### Tuning the density of AlGaB2N4 (R3m) through the pressure

I wanted to find the pressure at which AlGaB2N4 (R3m) has a density of 4.46 g/cm³ (tolerance 0.01 g/cm³), so I ran VASP with r2SCAN at several settings. Of all the settings, only 0, 3, 6 and 9 GPa are open to me for runs.

At 0 GPa, the first result was 4.31 g/cm³.

The value so far was too low. Since pressure raises the density, I knew which side to go to, and the next run at 6 GPa gave 4.41 g/cm³.

A linear estimate from the two latest runs gives about 9.0 GPa. The nearest available setting is 9 GPa, and there the result was 4.46 g/cm³.

This is close enough to 4.46 g/cm³, and the search ended with that run.